Calculations at the r2SCAN level with VASP were used to find the biaxial strain in the (0001) plane for which the density of Al7As6P (R3m) equals 3.48 g/cm³ to within 0.01 g/cm³. No runs are possible at settings other than -1, 0, +1 and +2 %.

The first calculation, performed at 0 %, yielded 3.53 g/cm³. The value obtained so far was too high. Since stretching a crystal usually lowers its density, the search moved to +2 %, which gave 3.42 g/cm³. A straight line through the last two runs reaches the target at about +0.9 %. The nearest available setting, +1 %, gave 3.48 g/cm³. This is within the tolerance, and the search was therefore ended.